### Finding a crystal with a given density among crystals of space group P-4m2

We look for a crystal with a density of 7.082 g/cm³, allowing 0.100 g/cm³. There are 11 candidates, all crystals of space group P-4m2. The calculations use PBE in VASP, one candidate at a time. For every candidate, the mean atomic mass is already available:

```
candidate  mean atomic mass (u)
GaIn2P3                   65.38
SnBiO2                    89.92
BeSiSb2                   70.15
Zn4Se3S                   66.31
BaTa3O2                  118.70
Al3BP4                    26.96
B2SbI3                    87.35
CdSiN2                    42.13
LaMoC2                    64.72
CdHg3Se4                 128.76
Cd3Te2S                  104.08
```

Among crystals of space group P-4m2, earlier results link mean atomic mass and density. A higher mean atomic mass mostly means a higher density. We pick candidates on that basis. The calculation for Al3BP4 comes first. It gives a density of 2.426 g/cm³. The value is too low. A higher mean atomic mass should help, so we try Cd3Te2S (104.08 u). It gives 6.005 g/cm³. The last two results give a straight line. The target lies at a mean atomic mass of about 127.29 u. Of the candidates left, CdHg3Se4 is closest (128.76 u). It gives 6.983 g/cm³. This is the crystal we were looking for.